# Searching crystals of space group R3m for a target bulk modulus

Calculations with Tersoff in LAMMPS are run on one candidate at a time to find which of 9 crystals of space group R3m has a bulk modulus of 81.5 GPa, within 0.6 GPa. Earlier calculations supply the volume per atom of the candidates, and the table below gathers these values.

| candidate | volume per atom (Å³) |
|---|---|
| Si3Ge7 | 21.80 |
| SiGe9 | 22.35 |
| Si9Ge | 20.27 |
| Si13Ge | 20.21 |
| Si7Ge3 | 20.77 |
| Si9Ge5 | 20.91 |
| Si9C | 18.01 |
| Si11Ge3 | 20.56 |
| Si5Ge9 | 21.65 |

In earlier results for crystals of space group R3m, a lower bulk modulus mostly appears together with a larger volume per atom, and the search used this relation to decide which candidates to calculate.

The search begins with Si9Ge5, and the calculation gives 89.5 GPa.

Since the value lies above the target, the search moves to a larger volume per atom and takes Si5Ge9 (21.65 Å³), which yields 83.1 GPa.

Drawing a straight line through the two most recent results places the target near a volume per atom of 21.83 Å³. The nearest remaining candidate is Si3Ge7 (21.80 Å³), which yields 81.9 GPa.

That result matches the target of 81.5 GPa, so this crystal is the one that was sought.